At which biaxial strain in the (100) plane does the strain normal to the plane of ZrTiO4 (P2_1/m) reach -0.764 %, within 0.080 %? Calculations with SevenNet-l3i5 in SevenNet are used to answer this question. Within this study, a crystal can be computed at -1.5, -0.75, +0.75 and +1.5 % only.

A first calculation at +0.75 % yields -0.377 %.

It is well established that a crystal that is stretched in a plane usually gets thinner across it. As the current result was too high, the setting +1.5 % was the sensible next choice, and it returned -0.734 %. With this result inside the tolerance, the search is complete after two runs.